Using PBEsol in VASP, candidates from 8 crystals of space group Cm that contain nickel are calculated in turn to find a mean nearest-neighbour distance of 2.436 Å, within 0.010 Å.

Known mean atomic mass of each candidate:

| candidate | mean atomic mass (u) |
|---|---|
| Co2NiAs2Cl2 | 56.76 |
| MnFe2Ni2Pd | 65.07 |
| NiPd7B4 | 70.57 |
| NiPt6IrSi8 | 102.88 |
| Co2NiRuSi8 | 41.86 |
| Ti2NiSe2S2 | 53.78 |
| NiPd2Sb4 | 108.37 |
| CdNiTe2 | 106.58 |

Among crystals of space group Cm that contain nickel, a higher mean atomic mass has mostly gone with a larger mean nearest-neighbour distance in earlier results, so that guides which candidate to try.

First candidate: NiPd2Sb4, with a mean nearest-neighbour distance of 2.653 Å. Since the value is too high, NiPd7B4 is tried next for its lower mean atomic mass of 70.57 u. It gives 2.054 Å. To raise the result, the next crystal has a higher mean atomic mass: CdNiTe2, at 106.58 u. Its calculation gives 2.537 Å. Following a straight line through the last two results, a mean atomic mass of about 99.05 u should fit. NiPt6IrSi8, with 102.88 u, is the nearest remaining and gives 2.387 Å. Target 2.436 Å not reached. The rule behind the search and the results to date point to a mean atomic mass between 102.88 u and 106.58 u. No untried candidate lies there. The closest result came from NiPt6IrSi8, with 2.387 Å.